Debye temperature of BaS3 (P-42_1m) as a function of biaxial strain in the (110) plane, and where it meets the target

The question here is at which biaxial strain in the (110) plane the Debye temperature of BaS3 (P-42_1m) reaches 304.0 K, within 1.0 K. I answered it with PBEsol calculations in Quantum ESPRESSO. Keep in mind that we can run it at -3, -2, -1 and 0 %, and at no other setting.

Starting at 0 %, the result was 287.6 K.

The first run was at one end of the available settings, and its result came out too low. That leaves only the settings on one side, so the next run used -2 %, which gives 303.8 K.

This result is close enough to 304.0 K, so no further runs are needed. The search took two runs in total.